We want the pressure that brings the band gap of Cd5Te3Se2 (I-4m2) to 0.737 eV. A deviation of up to 0.010 eV is accepted. The runs use PBEsol, in SIESTA. Runs are only possible at 0, 1, 2, 3 and 4 GPa.

At 0 GPa, the starting point, the value is 0.559 eV. The first setting was the outermost one available. Its value was too low. So the remaining choices all lie on one side. We try 1 GPa next and obtain 0.623 eV. Fit a straight line to the last two points. It meets the target at about 2.8 GPa. So the next run is at 3 GPa, the nearest setting, and gives 0.741 eV. The result falls within the tolerance. No further runs are needed.